## A target band gap among crystals that contain indium

Among 11 crystals that contain indium, the aim is to find one whose band gap equals 0.39 eV to within 0.08 eV. Candidates are calculated one after another with MS2 in GPAW. Before these calculations, all structures were relaxed with PBEsol. The table below lists each candidate together with its mean atomic mass, which is known beforehand.

| candidate | structure | mean atomic mass (u) |
|---|---|---|
| InAuAsCl | R3m | 105.54 |
| GaInCu2Se4 | I-4 | 78.44 |
| NaInCl4 | R-3m | 46.60 |
| GaInP2 | Pmn2_1 | 61.62 |
| Li2InSb | P4/mmm | 62.62 |
| InAlN2 | I-42d | 42.45 |
| InAlN2 | Pm | 42.45 |
| AlGa2InAs4 | P3m1 | 72.62 |
| Ga5InSbAs2P3 | Pm | 69.00 |
| Ga3In3As4P2 | Pm | 76.27 |
| GaInSb2 | P-4m2 | 107.02 |

For crystals that contain indium, earlier results indicate that the mean atomic mass and the band gap mostly move in opposite directions: a higher mean atomic mass tends to accompany a smaller value of band gap. The choice of candidates follows this.

The first candidate is InAlN2 (Pm), with a band gap of 1.88 eV. Too high a value calls for a higher mean atomic mass, so GaInCu2Se4 (78.44 u) follows. It gives 0.16 eV. A linear estimate from the last two results puts the target near a mean atomic mass of 73.63 u. The nearest remaining candidate is AlGa2InAs4 (72.62 u), which yields 0.33 eV. This is the crystal that was looked for, and the search ends.